At which pressure does the band gap of Zr2HfO6 (Immm) come to 4.029 eV, within 0.008 eV? Calculations with r2SCAN in VASP 6.6.1 are used to answer this. Before these calculations, the crystal structures were relaxed with PBEsol. Calculations are available only at the following settings: 0, 4, 8, 12 and 16 GPa.

A first calculation at 0 GPa gives 3.983 eV. The first run was made at a setting at one end of the range, and its value was too low, so only settings on one side remain. The next run therefore uses 8 GPa, which gives 4.071 eV.

On a straight line through the two latest runs, the target falls at about 4.2 GPa. At 4 GPa, the nearest setting, the value is 4.029 eV. This value is acceptable, being within the tolerance, and the search concludes with three runs in all.